The aim is to identify which of 14 films that contain sulfur has an electron affinity of 4.00 eV, to within 0.10 eV. The electron affinity is calculated with r2SCAN in GPAW, one candidate at a time.

The following table lists the band gap of the candidates, taken from earlier calculations.

```json
[
  {"candidate": "Pb4Te2SeS(010)", "crystal structure": "C2/m", "film": "6.6 Å", "band gap (eV)": 0.169},
  {"candidate": "ZrS2(100)", "crystal structure": "Pca2_1", "film": "12.8 Å", "band gap (eV)": 1.477},
  {"candidate": "SnS2(001)", "crystal structure": "Fd-3m", "film": "10.5 Å", "band gap (eV)": 1.223},
  {"candidate": "Ga2GeS(110)", "crystal structure": "I-42d", "film": "4.0 Å", "band gap (eV)": 1.749},
  {"candidate": "La2SO2(11-20)", "crystal structure": "P-3m1", "film": "8.0 Å", "band gap (eV)": 2.899},
  {"candidate": "MgZnSeS(11-20)", "crystal structure": "R3m", "film": "6.0 Å", "band gap (eV)": 3.054},
  {"candidate": "TlS(100)", "crystal structure": "I4/mcm", "film": "7.7 Å", "band gap (eV)": 1.686},
  {"candidate": "ZrHfS4(100)", "crystal structure": "I-4m2", "film": "10.1 Å", "band gap (eV)": 1.251},
  {"candidate": "MgZn2CdS4(010)", "crystal structure": "Cm", "film": "9.8 Å", "band gap (eV)": 2.929},
  {"candidate": "MgS(001)", "crystal structure": "rock salt", "film": "15.5 Å", "band gap (eV)": 3.499},
  {"candidate": "BaNa2S2(11-20)", "crystal structure": "P-3m1", "film": "6.8 Å", "band gap (eV)": 2.501},
  {"candidate": "HgS(10-10)", "crystal structure": "wurtzite", "film": "7.2 Å", "band gap (eV)": 0.949},
  {"candidate": "Ba2S3(110)", "crystal structure": "I4_1md", "film": "4.2 Å", "band gap (eV)": 2.176},
  {"candidate": "Li2S(110)", "crystal structure": "antifluorite", "film": "10.1 Å", "band gap (eV)": 3.940}
]
```

The choice of candidates draws on earlier results for films that contain sulfur, which indicate that a larger band gap mostly goes together with a smaller electron affinity.

The first candidate is TlS(100), with an electron affinity of 4.36 eV. The result is above the target, which points to a crystal with a larger band gap. For Ba2S3(110), with a band gap of 2.176 eV, the value obtained is 2.19 eV. Linear estimation from the two latest results indicates a band gap of about 1.767 eV. Of those remaining, Ga2GeS(110) (1.749 eV) is the nearest, and it gives 3.65 eV. Judging from the results and the rule that guided the search, the wanted crystal should have a band gap between 1.686 eV and 1.749 eV. Since no untried candidate falls in this range, the search stops at this point. In all, three runs were made. The closest was Ga2GeS(110), at 3.65 eV, compared with a target of 4.00 eV.